At which pressure does the density of AlCo (CsCl type) come to 6.218 g/cm³, within 0.020 g/cm³? This was determined from MEAM calculations in LAMMPS 22 Jul 2025. The available settings are limited to 0, 3, 6 and 9 GPa.

A first calculation was made at 0 GPa, giving 6.105 g/cm³. The value so far is too low. Since pressure raises the density, the next run uses 6 GPa, which gives 6.318 g/cm³. A straight line through the last two runs reaches the target at about 3.2 GPa. The nearest available setting is 3 GPa, which gives 6.214 g/cm³. The target of 6.218 g/cm³ is thus met within tolerance, and the search stops here.